## A wanted volume per atom among crystals that contain manganese

Which of 8 crystals that contain manganese has a volume per atom of 24.16 Å³, within 0.50 Å³? This is found by calculations with optB88-vdW in SIESTA, one candidate at a time. The candidates are listed below, with their known mean atomic mass.

| candidate | structure | mean atomic mass (u) |
|---|---|---|
| MnCl2 | C2/m | 42 |
| MnCo2Ni | P4/mmm | 58 |
| Mn2AsBr | P3m1 | 66 |
| MnPbCl6 | Pmma | 59 |
| Mn2SbBr | P3m1 | 78 |
| MnCu3Se2S2 | Cmm2 | 58 |
| Mn2PBr | P3m1 | 55 |
| MnO | rock salt | 35 |

It has been found for crystals that contain manganese that, where the mean atomic mass is higher, the volume per atom is mostly larger as well. This guides the search.

The first candidate is Mn2AsBr. Its volume per atom comes out as 22.73 Å³.

This is too low. So a crystal with a higher mean atomic mass is taken next: Mn2SbBr, with 78 u. It gives 24.39 Å³.

The crystal sought has therefore been found.